Which number of layers brings LiHO (P4/nmm) to the target band gap?

We want the number of layers that brings the band gap of LiHO (P4/nmm) to 4.639 eV, allowing 0.005 eV either way. Calculations with r2SCAN+D4 in VASP settle this. We took structures that had already been relaxed with r2SCAN+D3(BJ). The workflow supports runs at 1, 2, 3 and 4 layers and at no other settings.

The starting point is 2 layers, with a result of 4.665 eV.

That is too high, and one run does not tell us which way to go, so we try a second run at 1 layer. It gives 4.719 eV.

That moved away from the target. The next run is at 3 layers, on the other side, and gives 4.639 eV.

That is inside the tolerance for a target of 4.639 eV, so we stop after three runs.